### Tuning the mean nearest-neighbour distance of Sb (R-3m) by pressure

The question is which pressure brings the mean nearest-neighbour distance of Sb (R-3m) to 2.9232 Å, with a tolerance of 0.0010 Å. It is answered with PBEsol calculations in VASP. Only the following settings can be computed: 0, 1.5, 3 and 4.5 GPa.

The search begins at 0 GPa, which gives 2.9327 Å.

So far the result is too high. It is known that pressure usually brings the atoms closer together. This points to 3 GPa as the next setting, and it gives 2.9158 Å.

The last two runs define a straight line that meets the target at about 1.7 GPa. Running at the nearest available setting, 1.5 GPa, gives 2.9227 Å.

The result lies close enough to the target of 2.9232 Å, so no further run is needed.